Using MACE with MACE-MPA-0, we looked for the share of La replaced by Sc at which LaAlO3 (cubic perovskite) attains a mean nearest-neighbour distance of 1.9876 Å, accepting results within 0.0050 Å. Runs are available at 0, 25, 50, 75 and 100 % and at no other settings.

Beginning at 50 %, we find 2.0129 Å. Since the result is too high and one run alone does not show the direction, a second run followed at 25 %. It yields 2.0414 Å. The linear estimate based on the last two runs is about 72 %. Running at 75 %, the nearest setting on offer, gives 1.9877 Å. The result falls within the tolerance, so this setting is the one we keep.